## Finding the biaxial strain in the (110) plane that sets the density of BaFe2AsP (I4mm)

Which biaxial strain in the (110) plane brings the density of BaFe2AsP (I4mm) to 6.195 g/cm³? We accept results within 0.030 g/cm³. Each run is done with VASP at the SCAN level. Runs can be done at -3, -1.5, 0, +1.5 and +3 % and nowhere else. Any answer has to come from one of these settings.

The first run, at -1.5 %, gives 6.550 g/cm³. The last result is too high. The relevant physics is that stretching a crystal usually lowers its density. +1.5 % lies on the side this suggests. Its result is 6.267 g/cm³. Not far enough yet. Continuing in the same direction, we try +3 %. This gives 6.135 g/cm³. The search ends without a match. The target, 6.195 g/cm³, falls between the results for the neighbouring settings +1.5 % and +3 %. Both miss it by more than the tolerance. +3 % comes closest, at 6.135 g/cm³. Interpolating linearly gives about +2.3 %.